The task is to find the biaxial strain in the (100) plane that brings the strain normal to the plane of CaCdF4 (P4/mmm) to -1.6 % within 0.2 %. To this end, calculations were performed with PBE in GPAW 26.7.0. It should be noted that results can be obtained only at -1.6, -0.8, +0.8 and +1.6 %.

The initial run was made at -0.8 % and produced 0.8 %. Because a crystal that is stretched in a plane usually gets thinner across it, a value that is too high indicates which side of the range to pursue. The run at +1.6 % was chosen on that basis and yields -1.6 %. The search is therefore complete, having required two runs in total.